# Controlling the lattice parameter a of Ti2CN (Pmmn) with the share of Ti replaced by Pb

Using UPET with PET-OMAD-S, we search for the share of Ti replaced by Pb at which the lattice parameter a of Ti2CN (Pmmn) equals 3.177 Å to within 0.009 Å. Only the following settings can be computed: 0, 6.25, 12.5 and 25 %.

We begin at 12.5 %, which gives 3.072 Å.

The value is below the target. With only one run we cannot yet tell the direction, so we try 0 % next, which gives 3.000 Å.

Fitting a straight line to the last two points, we expect the target at roughly 30.7 %. The closest available choice, 25 %, yields 3.173 Å.

The run at 25 % gives 3.173 Å, close enough to 3.177 Å, and the search ends after three runs.